Screening crystals of space group P3m1 that contain selenium for a chosen band gap

Task: find which of 10 crystals of space group P3m1 that contain selenium had a band gap of 0.63 eV, within 0.07 eV. The band gap was calculated with PBEsol in FLEUR MaX-R8.1, one candidate at a time. Structures used here came from an earlier relaxation with r2SCAN.

Listed below is the mean atomic mass of each candidate, known in advance.

```
candidate	mean atomic mass (u)
Hg4Se3S	133.92
Cd4SeS3	78.10
Hg2SeS	128.05
Zn3CdTe2Se2	90.21
La2HSeSF	68.14
ZnCdSe2	83.93
Zn2CdSe2S	72.20
Cd4Se3S	89.83
Mg4Se3S	45.77
Zn4Se3S	66.31
```

Among crystals of space group P3m1 that contain selenium, a higher mean atomic mass had mostly gone with a smaller band gap in earlier results. The search was steered by this. Run 1 was on Hg2SeS. The band gap came to 0.00 eV. Below target, so the search went to Zn3CdTe2Se2, whose mean atomic mass of 90.21 u is lower. Result: 0.00 eV. The last result was below the target. Next was Zn2CdSe2S, chosen for its lower mean atomic mass of 72.20 u, and it gave 1.04 eV. A straight line through the last two results put the target at a mean atomic mass of about 79.30 u. Of those left, Cd4SeS3 came nearest (78.10 u) and gave 0.68 eV. Its result lay within the tolerance, so this was the crystal looked for. The search ended after four runs.